# Finding the pressure at which WMoS4 (P-6m2) reaches a target refractive index

To locate the pressure at which WMoS4 (P-6m2) attains a refractive index of 3.56 within 0.01, we performed PBE+D3(BJ) calculations in VASP 6.6.1 at several settings. Only the settings 0, 2, 4 and 6 GPa are admissible in the runs, which means that the search proceeds over these values alone.

A first calculation at 0 GPa gives a value of 3.49.

The extreme setting used in the first run produced a value that was too low, which leaves only one side of the range open. The run with 2 GPa follows and gives 3.56.

The result therefore agrees with the target of 3.56 within the tolerance, and no further runs are needed.